## Crystals that contain ruthenium: selection by elastic constant C12

Task: find which of 10 crystals that contain ruthenium has an elastic constant C12 of 139.8 GPa, within 5.0 GPa. The elastic constant C12 is calculated for one candidate at a time with SevenNet-l3i5 in SevenNet. Table of formation energies for all candidates, taken from earlier calculations:

```
candidate           formation energy (eV/atom)
CoRuSi2Sb2 (R3m)                       -0.2933
Ni6IrRuSi6Ge2 (R3)                     -0.4437
CoAg2Ru (Heusler)                       0.7397
NaLaRu2O6 (P4/mmm)                     -1.6457
IrRu5 (R32)                            -0.0308
Al3Cu3Ru2 (P-6m2)                      -0.1631
AlNiRu2 (Heusler)                      -0.1805
LiLaRu2O6 (P4/mmm)                     -1.6009
CoRuSi4 (R-3m)                         -0.4296
NiCuIrRu (P4mm)                         0.0862
```

Among crystals that contain ruthenium, a higher formation energy has mostly gone with a higher elastic constant C12 in earlier results, and the search uses this to choose the next candidate. The search begins with LiLaRu2O6, for which the result is 100.3 GPa. The value falls short of the target. Next is CoRuSi4, which has a higher formation energy (-0.4296 eV/atom). Result: 137.2 GPa. This crystal meets the target, and no further candidates need to be checked.